**Searching over biaxial strain in the (010) plane for a target in-plane stress in TaNbAl2O8 (Cm)**

Here we search for one setting. What biaxial strain in the (010) plane brings the in-plane stress of TaNbAl2O8 (Cm) to 3.17 GPa? We accept any result within 0.60 GPa. The runs use MACE 0.3.16 with MACE-MPA-0. The available settings are -2, -1, +1 and +2 %. No values in between can be computed here.

Our starting point is +2 %. There the value is 5.61 GPa. Physics tells us that more stretching needs more tensile stress. The value is too high, so we step to -1 %. The result is -3.30 GPa. A linear estimate gives about +1.2 %. We pick +1 %, the closest available setting. The run gives 2.98 GPa. The result lies within the tolerance. The search is over after three runs.

All runs are collected in the following table. They appear in the order in which they were done.

| strain (%) | in-plane stress (GPa) |
|---|---|
| 2 | 5.61 |
| -1 | -3.30 |
| 1 | 2.98 |